# Screening crystals of four elements for a target value of refractive index

We seek, among 11 crystals of four elements, a crystal with a refractive index of 3.10 to within 0.05. Each candidate is calculated in turn with PBE, using Quantum ESPRESSO. The crystal structures used here had been relaxed beforehand with PBEsol. Earlier calculations provide the minimum direct gap for every candidate, as collected below.

```
candidate          minimum direct gap (eV)
BaSrTi2O6 (Amm2)                       2.3
YScGaN3 (P3m1)                         1.8
Ba2LaTaO6 (Fm-3m)                      3.6
KAlMo2O8 (P-3m1)                       4.0
Mg4TiSiO8 (F-43m)                      4.7
Mg4SiGeO8 (F-43m)                      4.0
Cs2AlAgF6 (Fm-3m)                      3.5
Na2LiAlH6 (Fm-3m)                      2.9
YScInN3 (P3m1)                         2.0
Ba2YTaO6 (Fm-3m)                       3.5
Mg4SiPbO8 (F-43m)                      1.8
```

Earlier results for crystals of four elements show that those with a larger minimum direct gap mostly have a lower refractive index. This guides the choice among the candidates.

We begin with Mg4SiGeO8, for which the calculation gives 1.79.

Being too low, this points towards a smaller minimum direct gap. The candidate YScGaN3, with a minimum direct gap of 1.8 eV, gives 3.09.

The value lies within the tolerance, so this is the crystal the search was meant to find.